**Ge4Te3Se (Pm): determination of the strain along [100] under uniaxial stress that yields a specified uniaxial stress**

The aim is to find the strain along [100] under uniaxial stress at which the uniaxial stress of Ge4Te3Se (Pm) reaches -0.71 GPa, within 0.10 GPa. This is determined by calculations with rev-vdW-DF2 in VASP. Calculations are available only at -1.6, -0.8, +0.8 and +1.6 %.

Starting at +1.6 % gave 1.26 GPa. It is known that more stretching needs more tensile stress. Because the current value is too high, +0.8 % was chosen next, and it yielded 1.01 GPa.

The step was too small. A run further along, at -1.6 %, resulted in -0.69 GPa. This lies within the tolerance, and the search was completed.